**Determination of the pressure at which SnGeSiC (Pmm2) attains a specified volume per atom**

At which pressure does the volume per atom of SnGeSiC (Pmm2) come to 16.6 Å³, to within 0.1 Å³? This is answered here by PBEsol calculations using SIESTA. Only the settings 0, 5, 10 and 15 GPa can be used for runs.

Starting at 0 GPa, the calculation yields 18.3 Å³.

The current value being too high, the next setting is taken on the side indicated by the fact that pressure lowers the volume per atom. At 5 GPa, 17.3 Å³ is found.

The last two runs, joined by a straight line, put the target at roughly 8.5 GPa. The run is made at 10 GPa, the nearest available setting, and gives 16.6 Å³.

The target of 16.6 Å³ is thus reached within the tolerance, and the search ends here.